Objective: identify which of 9 point defects in crystals that contain aluminium has a substitution energy of 3.201 eV, within 0.100 eV. The substitution energy is calculated for one candidate at a time with PET-OMat-S+D3(BJ) in UPET. Table: distance to the site's neighbours of each candidate, taken from earlier calculations.

```
candidate    crystal structure                      defect  mean distance to neighbours (Å)
GaAlN2                      Cm   P-doped, cell of 24 atoms                             2.19
Al3InAs4                 P-43m  Ge-doped, cell of 32 atoms                             2.49
Li2AlInSe4                 I-4  Ga-doped, cell of 32 atoms                             2.42
Al6SbAsP4                   Cm  Se-doped, cell of 36 atoms                             2.53
Al2GaIn3N6                  Cm   C-doped, cell of 48 atoms                             2.05
Al2Ga4Sb5As               P3m1  Bi-doped, cell of 48 atoms                             2.70
Al3As2P                  I-4m2  Ge-doped, cell of 30 atoms                             2.42
YAlN2                     R-3m  Zn-doped, cell of 28 atoms                             2.31
LiAlO2                P4_12_12  Na-doped, cell of 32 atoms                             2.19
```

Earlier results for point defects in crystals that contain aluminium show that those with a larger distance to the site's neighbours mostly have a lower substitution energy. This guides the choice of candidates.

Candidate 1: Se-doped Al6SbAsP4. Calculated substitution energy: -0.008 eV.

The value is too low. C-doped Al2GaIn3N6, with its smaller distance to the site's neighbours of 2.05 Å, is calculated next and yields 3.578 eV.

Since the value exceeds the target, the search moves to a larger distance to the site's neighbours. P-doped GaAlN2, at 2.19 Å, gives 3.172 eV.

The result agrees with the target of 3.201 eV within the tolerance. This crystal is therefore the one sought, found after three runs.